Calculations with LDA in Quantum ESPRESSO search 10 crystals that contain zinc for a band gap of 1.4 eV, within 0.1 eV. One candidate is calculated at a time. The mean nearest-neighbour distance of every candidate is known from earlier calculations. It is listed in the following table.

| candidate | structure | mean nearest-neighbour distance (Å) |
|---|---|---|
| ZnHgF4 | Cmmm | 2.0299 |
| ZnCd3S4 | P-43m | 2.3806 |
| ScZnGaO4 | R3m | 1.9425 |
| CaZn2P2 | P-3m1 | 2.4737 |
| ZrZnIr4 | F-43m | 2.6943 |
| ZnNi | P4/mmm | 2.4533 |
| LiZnP | half-Heusler | 2.4224 |
| Mg3ZnO4 | Pm-3m | 2.0889 |
| Li3Zn2SbO6 | C2/m | 2.0367 |
| Zn2GeSe2S2 | P-42m | 2.2965 |

Earlier results for crystals that contain zinc suggest a rule. A larger mean nearest-neighbour distance mostly comes with a smaller band gap. Candidates were chosen with this in mind. Li3Zn2SbO6 is calculated first. Its band gap comes out as 2.7 eV. The value is too high. The search moves to a larger mean nearest-neighbour distance. ZnCd3S4, with 2.3806 Å, gives 1.1 eV. A straight line through the two latest results points to a mean nearest-neighbour distance near 2.3161 Å. Zn2GeSe2S2 has a mean nearest-neighbour distance of 2.2965 Å, the closest among those left. The result is 1.5 eV. This crystal is therefore the one sought.